Our task is to locate the pressure that brings the change in volume per atom of RuO4 (C2/c) to -11.642 %, within 1.000 %, by means of r2SCAN+D3(BJ) calculations in VASP 6.6.1. The search is restricted to the settings at which runs can be performed, namely 2, 4, 6 and 8 GPa.

We begin at 4 GPa, which yields -13.473 %.

This value is too low. One run alone cannot show which way to go, so we next calculate at 2 GPa, with the result -8.532 %. No available setting meets the target of -11.642 %. It lies between the results for the neighbouring settings 2 GPa and 4 GPa, but both fall outside the tolerance. The nearest result is that for 4 GPa, namely -13.473 %, and linear interpolation places the target at about 3.3 GPa.